Which of 12 crystals of space group Cm has a formation energy of −0.676 eV/atom, within 0.040 eV/atom? We calculate the formation energy candidate by candidate with rev-vdW-DF2 in VASP 6.6.1. Before the search starts, we list the volume per atom of each candidate from earlier calculations.

```
candidate    volume per atom (Å³)
B5SbN6                      11.36
TiPtTe2Se2                  23.77
Sb4Te4SeS                   30.11
Sn3PbO4                     18.19
GaB4As2N3                   13.49
Al3SbSeS2                   21.82
Nb3WTeSe4S3                 21.38
In4Sb4Se3S                  32.61
ZrHf2Te4SeS                 28.27
In4Sb4SeS3                  31.24
Bi4TeSe3S2                  28.93
GeSb2Te3Se                  29.88
```

Earlier results indicate that, among crystals of space group Cm, the formation energy is mostly higher when the volume per atom is larger. We let this guide the search.

We begin with In4Sb4Se3S and find −0.300 eV/atom.

Since the result is too high, we go to a smaller volume per atom: TiPtTe2Se2, at 23.77 Å³, gives −0.655 eV/atom.

With its value inside the tolerance around the target of −0.676 eV/atom, this crystal completes the search after two runs.